I want to find which of 8 crystals of space group I-4 that contain nitrogen has a minimum direct gap of 0.26 eV, within 0.05 eV. I calculate the minimum direct gap for one candidate at a time with PBE in GPAW.

The formation energy for every candidate is known from previous runs. Here they are:

```
candidate,formation energy (eV/atom)
HfGe5N8,-0.13
Mg2SiSnN4,-0.69
Hf5GeN8,-1.12
GeSn5N8,0.32
ZrSi4GeN8,-0.76
Hf5SiN8,-1.29
Zr5SiN8,-1.27
Ge5SnN8,0.14
```

Among crystals of space group I-4 that contain nitrogen, a higher formation energy has mostly gone with a smaller minimum direct gap in earlier results, so I let that guide the choice. For Mg2SiSnN4, the first candidate, the result is 2.33 eV. Above target. Next candidate: GeSn5N8, formation energy 0.32 eV/atom, which is higher. It gives 0.27 eV. Good enough: this crystal meets the target, and it took two runs.